The task is to find which of 9 films that contain gallium reaches an ionisation energy of 4.6 eV ±0.1 eV. Candidates are run one by one with PBE in GPAW 26.7.0. All structures had been relaxed with r2SCAN before these runs. Each candidate's band gap, from earlier calculations:

| candidate | crystal structure | film | band gap (eV) |
|---|---|---|---|
| AlGaBAs3(11-20) | P3m1 | 7.7 Å | 0.85 |
| GaN(110) | zinc blende | 11.1 Å | 1.64 |
| Ga3Sb2P(010) | Imm2 | 18.7 Å | 0.34 |
| Ga3Sb2As(010) | Imm2 | 12.7 Å | 0.37 |
| AlGaIn2P4(010) | Cm | 6.1 Å | 0.68 |
| Al4GaAs5(010) | Cm | 8.0 Å | 1.16 |
| Al2GaSb2As(010) | Imm2 | 6.4 Å | 0.18 |
| AlGa3P2N2(010) | Cm | 8.8 Å | 1.41 |
| GaP(110) | zinc blende | 9.7 Å | 1.06 |

The choice uses a trend from earlier results for films that contain gallium: where the band gap is larger, the ionisation energy is mostly higher too.

First up: AlGaBAs3(11-20), giving 5.0 eV.

Too high. A smaller band gap should help, so Ga3Sb2P(010) (0.34 eV) comes next and yields 4.4 eV.

Joining the last two results by a straight line, the target falls at a band gap of about 0.51 eV. Next is Ga3Sb2As(010), at 0.37 eV: 4.6 eV.

It matches 4.6 eV, which ends the search after three runs.